Which of 11 films with (0001) faces has an electron affinity of 1.9 eV, within 0.2 eV? To answer this, the candidates are calculated one at a time with r2SCAN in GPAW. Before these calculations, the structures were relaxed with PBE.

The following table collects known values. It lists the band gap of each candidate, as found in earlier calculations.

<table>
<tr><th>candidate</th><th>crystal structure</th><th>film</th><th>band gap (eV)</th></tr>
<tr><td>Te(0001)</td><td>P3_121</td><td>6.0 Å</td><td>0.5</td></tr>
<tr><td>Rb3Bi(0001)</td><td>P6_3/mmc</td><td>17.4 Å</td><td>0.3</td></tr>
<tr><td>Y2O3(0001)</td><td>P-3m1</td><td>11.8 Å</td><td>4.7</td></tr>
<tr><td>Ge4F(0001)</td><td>–</td><td>13 Å, H-capped, F at the surface</td><td>0.3</td></tr>
<tr><td>Ge4Br(0001)</td><td>–</td><td>13 Å, H-capped, Br at the surface</td><td>0.3</td></tr>
<tr><td>Ga2O3(0001)</td><td>R-3c</td><td>9.1 Å</td><td>3.3</td></tr>
<tr><td>AlGaO3(0001)</td><td>–</td><td>9 Å, Ga at the surface</td><td>4.2</td></tr>
<tr><td>In2Se3(0001)</td><td>R-3c</td><td>6.3 Å</td><td>1.1</td></tr>
<tr><td>Tl6TeO6(0001)</td><td>R-3</td><td>11.2 Å</td><td>2.0</td></tr>
<tr><td>Al2GaBiO6(0001)</td><td>–</td><td>9 Å, Bi at the surface</td><td>4.1</td></tr>
<tr><td>Ge4Cl(0001)</td><td>–</td><td>13 Å, H-capped, Cl at the surface</td><td>0.3</td></tr>
</table>

Among films with (0001) faces, the band gap and the electron affinity mostly move in opposite directions. So a larger band gap points to a smaller electron affinity. This guides the next choice. Ge4Br(0001) is the first candidate. Its electron affinity is 5.4 eV. This lies above the target. A crystal with a larger band gap is tried next: Ga2O3(0001), at 3.3 eV. The result is 4.0 eV. This is too high. So the next candidate should have a larger band gap. It is Y2O3(0001), with a band gap of 4.7 eV. It gives 1.9 eV. The value is close enough to 1.9 eV. This crystal is therefore the answer.